# Screening crystals that contain copper by minimum direct gap

The question is which of 10 crystals that contain copper has a minimum direct gap of 1.32 eV, within 0.07 eV. The minimum direct gap is calculated with AM05 in VASP 6.6.1, one candidate at a time. What is known beforehand is the mean atomic mass of each candidate, as given below.

| candidate | structure | mean atomic mass (u) |
|---|---|---|
| Na2LiCuS2 | P-6m2 | 30 |
| GaCuO2 | P6_3/mmc | 41 |
| AlCuO2 | R-3m | 31 |
| ScCuS2 | I-42d | 43 |
| Ga2CuPS2 | I-4m2 | 50 |
| Zn2GaCuS4 | I-42m | 49 |
| Cu2O | Pn-3m | 48 |
| Zn2InCuS4 | I-42m | 55 |
| CuScO2 | P6_3/mmc | 35 |
| Zn2AlCuS4 | I-42m | 44 |

Earlier results for crystals that contain copper point to a tendency for the minimum direct gap to be smaller when the mean atomic mass is higher, and the search makes use of this.

The crystal Zn2InCuS4 comes first, and its minimum direct gap turns out to be 0.86 eV.

To bring the result up, a crystal with a lower mean atomic mass is needed, and Ga2CuPS2, with a mean atomic mass of 50 u, gives 0.49 eV.

Contrary to the rule of thumb, Ga2CuPS2 took the result further from the target, which shows that the mean atomic mass does not decide the matter alone. The search goes on. As the result is too low, the search moves to a lower mean atomic mass and takes GaCuO2 (41 u), which comes out at 1.68 eV.

By a linear estimate from the last two results, the target corresponds to a mean atomic mass near 44 u. The closest remaining candidate is Zn2AlCuS4 (44 u), which yields 1.77 eV.

With Zn2AlCuS4 the value went the wrong way, despite what the mean atomic mass suggested, so more than the mean atomic mass is at work here. Further candidates follow. Since the result lies above the target, the next candidate should have a higher mean atomic mass. The crystal Zn2GaCuS4, with 49 u, gives 1.36 eV.

The value is close enough to the target of 1.32 eV, so the search ends with this crystal.